Search over shear strain between [11-20] and [1-100] for a target minimum direct gap of Ca2HN (P-3m1)

It is to be determined at which shear strain between [11-20] and [1-100] the minimum direct gap of Ca2HN (P-3m1) is 1.76 eV, with a tolerance of 0.01 eV. PW91 calculations in SIESTA are used for this. Runs are possible at 0, +1.5, +3 and +4.5 % and at no other settings.

A first run was made at +4.5 %, giving 1.68 eV. As the value from the first run, made at the edge of the available settings, was too low, only settings on one side are left to be considered. The run with +1.5 % gives 1.85 eV.

The linear estimate based on the last two runs is about +3.1 %. Since +3 % is the nearest available setting, it was chosen, giving 1.76 eV. The tolerance is met, so the search is ended here.